Crystals that contain barium screened for a target formation energy

The task is to find a crystal among 10 crystals that contain barium whose formation energy is -1.401 eV/atom. A deviation of 0.060 eV/atom is allowed. We calculate one candidate after another with revTPSS in VASP 6.6.1. The volume per atom of each candidate was calculated earlier. The next table gives these values.

```
candidate	structure	volume per atom (Å³)
BaZr2PbO6	Amm2	14.81
Ba3PbO	Pm-3m	32.67
BaTi2PbO6	I4mm	12.62
Ba3SnO	Pm-3m	32.27
BaBiO3	C2/m	16.69
BaZrAl2O6	I-42m	10.78
Ba2TaAlO6	P4/mmm	12.91
BaSn2PbO6	I4mm	14.04
Ba3GeO	Pm-3m	30.73
BaSrBrN	R3m	27.10
```

The choice is guided by earlier results for crystals that contain barium. In those, the volume per atom and the formation energy mostly increase together. A larger volume per atom therefore points to a higher formation energy.

First comes BaZr2PbO6. The calculated formation energy is -2.931 eV/atom. This is too low. So we pick a crystal with a larger volume per atom: Ba3PbO, with 32.67 Å³. It gives -1.445 eV/atom. The result is close enough to the target. This crystal is the answer.